### GaAlN2 (Cm): tuning the density through the share of Ga replaced by In

Calculations with PBE in VASP are used to find a share of Ga replaced by In for GaAlN2 (Cm). At that setting, the density should equal 4.90 g/cm³ within 0.04 g/cm³. Only the settings 0, 33.3, 66.7 and 100 % can be computed. Values between them are not available.

We begin at 100 %. The result is 5.40 g/cm³. The value from the first run is too high. That run used the outermost setting, so nothing lies further in that direction. We therefore turn to 66.7 %, and obtain 5.19 g/cm³. A straight line through the two latest results suggests about 21 %. Since 33.3 % is the nearest setting, we run there. It gives 4.92 g/cm³. The target of 4.90 g/cm³ is thus met. The search required three runs.